The question here is at which biaxial strain in the (010) plane the mean nearest-neighbour distance of Pb2SeS (P2/m) reaches 2.980 Å, within 0.002 Å. We answer it with calculations using PBEsol in the unnamed plane-wave code. Keep in mind that runs exist for -1, 0, +1 and +2 % only.

Starting at −1 %, we obtain 2.958 Å. We know that stretching a crystal usually moves its atoms apart. With the value too low, the next run uses +1 % and gives 2.989 Å. The last two runs, joined by a straight line, point to about +0.4 %. The nearest available setting is 0 %. It gives 2.981 Å. The result lies within the tolerance, and no further runs are needed.